The target is a lattice parameter c of 5.6367 Å for Ti2Al3Cu (Cm), within 0.0010 Å. To find the share of Al replaced by Zn that gives it, runs with CHGNet 0.3.0 in the chgnet package were made. Only the following settings are available for the runs: 0, 5.56, 8.33 and 16.67 %.

With the first setting, 0 %, the value is 5.6662 Å. A value that is too high, from a first run at an extreme setting, leaves settings on one side only. Next in line was 8.33 %, which gave 5.6528 Å. According to a straight line through the last two runs, about 18.3 % should meet the target. The run at 16.67 %, the closest setting, gives 5.6370 Å. With this, the search is complete after three runs.